This search looks for the biaxial strain in the (001) plane that gives Ni3IrSi2Ge2 (Pm) a mean nearest-neighbour distance of 2.3632 Å, with a tolerance of 0.0009 Å. All runs use PBE in VASP 6.6.1. The available settings are limited to 0, +1, +2 and +3 %.

At 0 %, the first result is 2.3446 Å. So far the value was too low. The next setting, +2 %, lies on the side indicated by the fact that stretching a crystal usually moves its atoms apart. Its result was 2.3571 Å.

A straight line through the last two runs reaches the target at about +3.0 %. The nearest available setting, +3 %, gives 2.3630 Å. This lies within the tolerance of the target, so the search ends.